### A target density: choosing among crystals that contain niobium

We look for a density of 12.4 g/cm³, within 0.2 g/cm³, among 12 crystals that contain niobium, calculating one candidate at a time with WC in SIESTA 5.4.2. The mean atomic mass of every candidate is already known:

```
candidate          structure  mean atomic mass (u)
Ta2NbC3                P-3m1                  81.8
HfNb2Pb3O9              Cmmm                  75.3
KNbO3       cubic perovskite                  36.0
TaNbV2O10               Amm2                  38.3
NbP                rock salt                  61.9
NbRuCN                 P-6m2                  55.0
NbGaC2                P6_3mc                  46.7
HfNb7N8                 P2/m                  58.8
NbRuO4                  Cmmm                  43.0
NbMnSi                 P-62m                  58.6
Zr2Nb2RuN5               R3m                  53.9
TiNb5N6                 Cmmm                  49.7
```

In earlier results for crystals that contain niobium, the density mostly rises with the mean atomic mass, so a higher mean atomic mass points to a higher density. This guides our choice.

1. Starting with HfNb2Pb3O9, we get a density of 9.3 g/cm³.
2. This lies below the target. A crystal with a higher mean atomic mass comes next, namely Ta2NbC3 (81.8 u), and the result is 12.3 g/cm³.

This crystal meets the target within the tolerance, and the search ends after two runs.